## Pressure as a means of setting the density of Sr3Hf2O7 (I4/mmm)

This section determines the pressure at which Sr3Hf2O7 (I4/mmm) attains a density of 7.014 g/cm³, within 0.020 g/cm³, using PBE calculations carried out in VASP. Calculations are available at 0, 2.5, 5, 7.5 and 10 GPa and at no other settings.

The search opens with a run at 0 GPa, which gives 6.775 g/cm³. The value so far is too low. Since pressure raises the density, the next setting is 5 GPa, which gives 7.010 g/cm³. Here the result agrees with the target of 7.014 g/cm³ to within the tolerance, and the search closes after two runs.